Among 10 crystals with the Heusler structure, one with a minimum optical phonon frequency of 103 cm⁻¹ (tolerance 3 cm⁻¹) is sought. Each candidate is calculated separately, PET-OMAD-S in UPET. Earlier calculations give the mean nearest-neighbour distance of each candidate:

```
candidate	mean nearest-neighbour distance (Å)
TiTaMo2	2.7399
Li2InSn	2.9104
YInAu2	2.9797
TiAlCu2	2.5794
LiPd2As	2.6179
TiInCu2	2.6688
LiGa2Pd	2.6331
ZnPd2Bi	2.8172
TiGaCu2	2.5719
LuPd2Pb	2.9102
```

The choice of candidates follows a trend seen earlier for crystals with the Heusler structure. Those with a larger mean nearest-neighbour distance mostly have a lower minimum optical phonon frequency.

Run 1, LuPd2Pb: 69 cm⁻¹.

Too low, so a crystal with a smaller mean nearest-neighbour distance is next: TiTaMo2 (mean nearest-neighbour distance 2.7399 Å). It gives 156 cm⁻¹.

Linear estimate: target near mean nearest-neighbour distance 2.8436 Å. ZnPd2Bi, at 2.8172 Å, is closest among those left and gives 79 cm⁻¹.

The search ended without a match. Based on the results so far and the search rule, the wanted crystal should have a mean nearest-neighbour distance between 2.7399 Å and 2.8172 Å, but none of the untried candidates falls in that range. The closest result was that of ZnPd2Bi, at 79 cm⁻¹.